# Matching a wanted maximum lasting d-shell moment within crystals of three elements

Out of 13 crystals of three elements, which has a maximum lasting d-shell moment of 0.7 μB, within 0.1 μB? I computed candidates one after another with PBEsol+DMFT in w2dynamics. Geometries come from an earlier relaxation with r2SCAN. The calculations assume a paramagnet at 600 K. Here are the candidates with their maximum instantaneous d-shell moment, taken from earlier calculations:

| candidate | structure | max. instantaneous moment of a d shell (μB) |
|---|---|---|
| NbInPt | half-Heusler | 1.756 |
| AlGaRh2 | P-3m1 | 1.163 |
| CrCo2Ge | Heusler | 3.275 |
| TiSiS4 | I4_1/amd | 1.477 |
| Ru4SiGe | P4/mmm | 1.533 |
| TiAl5Co | P4/mmm | 1.657 |
| HfV3N4 | Pm-3m | 1.925 |
| MgNiO2 | P-6m2 | 1.924 |
| Cr5AlSi4 | P4/mmm | 2.707 |
| MnBe3Se4 | P-43m | 4.800 |
| PdPt3Si4 | Pm | 0.775 |
| Ti2TaW5 | I4/mmm | 1.591 |
| TaPt6Mo | P-6m2 | 1.804 |

The choice uses a trend from earlier results for crystals of three elements: where the maximum instantaneous d-shell moment is larger, the maximum lasting d-shell moment is mostly larger too. Starting with NbInPt: 0.0 μB. As the value fell short of the target, MgNiO2, whose maximum instantaneous d-shell moment is larger at 1.924 μB, was calculated next and gave 1.9 μB. Above the target. A smaller maximum instantaneous d-shell moment is tried with TaPt6Mo (1.804 μB), which gives 0.2 μB. The search stops here with no candidate found. Both the data so far and the guiding rule point to a maximum instantaneous d-shell moment between 1.804 μB and 1.924 μB. No untried crystal has one in that range. The closest after three runs was the value for TaPt6Mo, 0.2 μB.